The volume per atom of crystals that contain zirconium: locating a match

We search among 14 crystals that contain zirconium for one with a volume per atom of 18.717 Å³ within 0.300 Å³, computing one candidate after the other with r2SCAN in the unnamed plane-wave code. For each candidate, the mean atomic mass is already known:

```
candidate        structure  mean atomic mass (u)
Zr2Si               I4/mcm                    70
BaSrZrSnO6          I4/mmm                    53
BaSrZr2O6             Imm2                    50
ZrTlCuN2             P-4m2                    77
ZrP               P6_3/mmc                    61
ZrNb2Pb3O9            P4mm                    70
ZrIr6Si3Ge3          P-6m2                   119
Mg2Zr3TiO10             Cm                    33
ZrHf5Ni3Pt3Ge6        Pmm2                   121
ZrHfCu                I4mm                   111
Zr3Si           Cu3Au type                    75
Zr3MoSi2              Fmm2                    71
BaZr2PbO6            Fm-3m                    62
ZrTi3O8                 P2                    30
```

To choose candidates, we use a trend from earlier results: among crystals that contain zirconium, a higher mean atomic mass mostly comes with a larger volume per atom.

The search begins with Mg2Zr3TiO10 and obtains 12.948 Å³. That is too low, so we take a crystal with a higher mean atomic mass: ZrTlCuN2, with 77 u. It gives 18.114 Å³. We need a higher mean atomic mass and take ZrHfCu, with 111 u. It returns 18.933 Å³. This meets the target 18.717 Å³, so this crystal is the one we look for. The search ends after three runs.